### Finding the strain along [100] under uniaxial stress at which TiSiGe (F222) reaches a given volume per atom

I looked for the strain along [100] under uniaxial stress at which the volume per atom of TiSiGe (F222) comes to 15.06 Å³, within 0.01 Å³, using CHGNet 0.3.0 in the chgnet package. Settings other than -3, -1.5, 0, +1.5 and +3 % cannot be run.

The first setting is 0 %. The result is 15.20 Å³. The value so far is too high. Since stretching a crystal usually gives it more volume, the next run was -3 %, which gave 15.06 Å³. This meets the target of 15.06 Å³ within the tolerance, and the search stops after two runs.